## Strain normal to the plane of Ca2ScVO6 (I4/m) as a function of biaxial strain in the (001) plane: locating a target value

The aim is to find the biaxial strain in the (001) plane at which the strain normal to the plane of Ca2ScVO6 (I4/m) reaches 1.387 %, to within 0.100 %. This is answered with SevenNet-0 calculations in SevenNet. Calculations can be run only at the following settings: -2, -1, +1 and +2 %.

The first run, at +2 %, gives -1.334 %. The value so far is too low. Since a crystal that is stretched in a plane usually gets thinner across it, the next setting lies on the side this indicates, and +1 % gives -0.679 %.

The last two points, joined by a straight line, meet the target at around -2.2 %. Taking the nearest available setting, -2 %, the result is 1.416 %. That lies within tolerance of the target of 1.387 %, and the search stops after three runs.